Target: a minimum direct gap of 1.88 eV for W2Se3S (single layer), within 0.01 eV. The setting to vary is the strain along a shortest lattice vector under uniaxial stress. All runs use GFN1-xTB in tblite. Only 0, +1, +2 and +3 % can be used. Other settings are not available for runs.

At 0 %, the first calculation gives 2.08 eV. The first run used the setting at one end of the range. Its value was too high. Only settings on one side remain. The next run uses +1 %. It gives 2.01 eV. The last two runs define a straight line. It meets the target near +2.9 %. The run is made at +3 %, the nearest setting, and gives 1.88 eV. This lies within the tolerance. The search took three runs.